This entry records a search for the biaxial strain in the (0001) plane at which SiGe (P6_3mc) attains a mean nearest-neighbour distance of 2.355 Å to within 0.003 Å, using PBEsol in GPAW. Calculations for this entry are available only at -4.5, -3, -1.5 and 0 %.

Starting at 0 %, the calculation gives 2.397 Å. Given that stretching a crystal usually moves its atoms apart, a result that is too high calls for a move toward -1.5 %. The run there gives 2.378 Å. By a linear estimate from the last two runs, the target should lie near -3.3 %. Using the closest available setting, -3 %, gives 2.357 Å. The value is close enough to the target of 2.355 Å, which ends the search after three runs.